### Finding the biaxial strain in the (0001) plane that gives Nb2C (CdI2 type) a chosen volume per atom

I want to find the biaxial strain in the (0001) plane at which Nb2C (CdI2 type) has a volume per atom of 13.78 Å³, within 0.02 Å³. For this I use PBEsol in VASP. Keep in mind that the only settings I am able to compute are 0, +0.8, +1.6 and +2.4 %.

At +2.4 % I obtain 14.25 Å³. The value so far is too high. Since stretching a crystal usually gives it more volume, I move to +0.8 %, which gives 13.94 Å³.

The linear estimate from the last two runs is about -0.03 %. The nearest setting I can use is 0 %, and there I obtain 13.79 Å³. That is within the tolerance, so I stop here.

The next table gathers the runs described so far, listed in the order I ran them.

```
strain (%)	volume per atom (Å³)
2.4	14.25
0.8	13.94
0	13.79
```